We search 9 crystals that contain tellurium for a band gap of 2.73 eV, within 0.10 eV. The calculations use r2SCAN+D4 in the unnamed code. One candidate is done at a time.

The mean atomic mass of each candidate is already known:

\begin{tabular}{lr}
\hline
candidate & mean atomic mass (u) \\
\hline
GeSb4Te7 (P-3m1) & 121 \\
SnTe (zinc blende) & 123 \\
CdTe (rock salt) & 120 \\
TeO2 (P2\_12\_12\_1) & 53 \\
Na2Te (antifluorite) & 58 \\
TeO2 (P4\_12\_12) & 53 \\
Sb2Te3 (tetradymite) & 125 \\
HgTe (P3\_121) & 164 \\
TeO2 (Pbca) & 53 \\
\hline
\end{tabular}

In crystals that contain tellurium, the band gap is mostly smaller where the mean atomic mass is higher. Earlier results show this, and we use it to choose.

1. Start with TeO2 (P4_12_12). Result: 3.45 eV.
2. The last result is too high. So a crystal with a higher mean atomic mass is next: Na2Te, with 58 u. It gives 2.69 eV.

This crystal matches the target 2.73 eV. The search stops after two runs.